Aim of this experiment: find, among 9 lead-doped crystals, one with a substitution energy of 1.23 eV (tolerance 0.10 eV). Method: MACE-MPA-0+D3(BJ) in MACE, one candidate after the other.

The table below lists the distance to the site's neighbours of each candidate, known from earlier calculations.

```
candidate  crystal structure                                                              defect  mean distance to neighbours (Å)
Al4Se3S                 P3m1  Pb-doped, +3% biaxial strain in the (0001) plane, cell of 32 atoms                             2.73
InSb                wurtzite                                          Pb-doped, cell of 36 atoms                             2.94
GaAgTe2                I-42d                                          Pb-doped, cell of 32 atoms                             3.10
GaIn3S4                 P3m1                                          Pb-doped, cell of 32 atoms                             2.69
Sb2TeSeS                P2/m                                          Pb-doped, cell of 40 atoms                             3.09
Sb2S3                   C2/m                                          Pb-doped, cell of 30 atoms                             2.77
AlGa3O6                   R3                                          Pb-doped, cell of 40 atoms                             2.17
InTe                P6_3/mmc                                          Pb-doped, cell of 32 atoms                             2.92
GaInO3                   R32                                          Pb-doped, cell of 40 atoms                             2.23
```

The choice is guided by earlier results for lead-doped crystals. In those, crystals with a larger distance to the site's neighbours mostly show a lower substitution energy.

The first calculation, for Pb-doped InTe, gives 0.69 eV.

That is too low, so a crystal with a smaller distance to the site's neighbours is next: Pb-doped Sb2S3, with a distance to the site's neighbours of 2.77 Å. It gives −0.20 eV.

The result for Pb-doped Sb2S3 moved away from the target, against the rule of thumb. So the distance to the site's neighbours is not all that counts. We continue the search. Since we are below the target, we move to a smaller distance to the site's neighbours. Pb-doped GaIn3S4, at 2.69 Å, gives 1.25 eV.

That meets the target of 1.23 eV, so the search stops with this crystal.